Screening of crystals of space group R3c for a target band gap

Which of 15 crystals of space group R3c has a band gap of 0.8 eV within 0.2 eV? To answer this, candidates were calculated one after another using r2SCAN as implemented in the unnamed plane-wave code.

The volume per atom of each candidate, as known from earlier calculations, is listed in the table below.

| candidate | volume per atom (Å³) |
|---|---|
| GaInO3 | 10.99 |
| LiTaSe3 | 22.13 |
| LuAlO3 | 10.00 |
| LiTaO3 | 10.51 |
| LuGaO3 | 11.16 |
| MgZrO3 | 11.49 |
| MgTiO3 | 10.19 |
| GdGaO3 | 11.20 |
| ScGaO3 | 10.60 |
| VAgS3 | 18.93 |
| CaHgI3 | 40.22 |
| ZrCdO3 | 12.99 |
| SrHgBr3 | 35.84 |
| CaHgBr3 | 33.05 |
| Ag3PO4 | 13.66 |

Previous results for crystals of space group R3c show a general tendency for the band gap to be smaller when the volume per atom is larger, and candidates were chosen with this in mind.

The first calculation, for LuGaO3, yields a band gap of 4.2 eV.

The value lies above the target. The next candidate, LiTaSe3, has a larger volume per atom of 22.13 Å³ and yields 1.0 eV.

Its value matches the target of 0.8 eV within the tolerance, so this is the crystal being looked for.